**Searching crystals of 5 elements for a chosen band gap**

Candidates are calculated one after another until one has a band gap of 2.4 eV, within 0.2 eV. The pool holds 12 crystals of 5 elements. The method is WC in Quantum ESPRESSO. The crystal structures had been relaxed beforehand with PBEsol. The following table lists each candidate with its mean atomic mass.

| candidate | structure | mean atomic mass (u) |
|---|---|---|
| Pd2PtIrSi2Ge2 | Pm | 100.20 |
| BaSrHfTiO6 | Pmmm | 54.73 |
| LiMgMn3ZnO8 | R3m | 27.82 |
| Ca2MgCdI2N2 | Cmm2 | 62.34 |
| Na2BH4ClO4 | P4/nmm | 13.36 |
| ZrSiGeSnO8 | Pm | 36.55 |
| Zn2Hg2Sb2BrCl | P3m1 | 111.35 |
| Na2InH4ClO4 | P4/nmm | 22.02 |
| Cs2GeSnBr4Cl2 | Pmmm | 84.77 |
| HfTiSnPbO6 | F-43m | 64.83 |
| Na2GaH4ClO4 | P4/nmm | 18.27 |
| ScFeBiSbO6 | R3 | 52.75 |

For crystals of 5 elements, the mean atomic mass and the band gap tend to move in opposite directions. A higher mean atomic mass usually means a smaller band gap. The search uses this pattern.

First, Zn2Hg2Sb2BrCl is calculated. It gives 0.0 eV. The value is too low. The search moves to a lower mean atomic mass. For HfTiSnPbO6, with 64.83 u, the result is 2.0 eV. The linear estimate from the last two results is a mean atomic mass of roughly 55.53 u. BaSrHfTiO6, with 54.73 u, is the closest of those left, and its result is 2.4 eV. With 2.4 eV, BaSrHfTiO6 lies within the tolerance. The search is complete after three runs.